At which pressure does TiAl (P4/mmm) reach a basal-plane product of resistivity and mean free path of 7.24 ×10⁻¹⁶ Ω m², within 0.05 ×10⁻¹⁶ Ω m²? We answer this with PBEsol calculations in Quantum ESPRESSO. We can run at 0, 5, 10, 15 and 20 GPa only.

Starting at 0 GPa, the calculation yields 8.03 ×10⁻¹⁶ Ω m². Starting from an extreme setting left just one direction open once the first value proved too high. Next in line is 5 GPa, which yields 7.72 ×10⁻¹⁶ Ω m². The linear estimate from the last two runs is about 12.7 GPa. At 15 GPa, the nearest setting available, the result is 7.24 ×10⁻¹⁶ Ω m². Since this falls within the tolerance, no further run is needed.